Candidates among crystals that contain vanadium with a prescribed density

To find a crystal with a density of 5.2 g/cm³ (tolerance 0.1 g/cm³) among 11 crystals that contain vanadium, we calculated candidates individually with PBE in Quantum ESPRESSO. Each candidate's mean atomic mass, known in advance, appears in the table below.

| candidate | mean atomic mass (u) |
|---|---|
| ZrVC2 (P4/mmm) | 42 |
| ScVSbP (P6_3mc) | 62 |
| Ta3Nb2VN6 (P31m) | 72 |
| RbYV2O6 (P4/mmm) | 37 |
| Ti2NbVO8 (Cmm2) | 31 |
| V2Al (P4_2/mnm) | 43 |
| VNi2Si (Pmm2) | 49 |
| VMn2Si (Heusler) | 47 |
| Nb2V3C5 (I4/mmm) | 40 |
| VO2 (Imma) | 28 |
| NbVO4 (Cmmm) | 35 |

Earlier results for crystals that contain vanadium show that those with a higher mean atomic mass mostly have a higher density, and this trend guided the choice of candidates. The first candidate, Ti2NbVO8, gives a density of 4.7 g/cm³. With the value below the target, we turned to NbVO4, whose mean atomic mass is higher at 35 u, giving 5.2 g/cm³. Accordingly, this is the crystal being sought, found after two runs.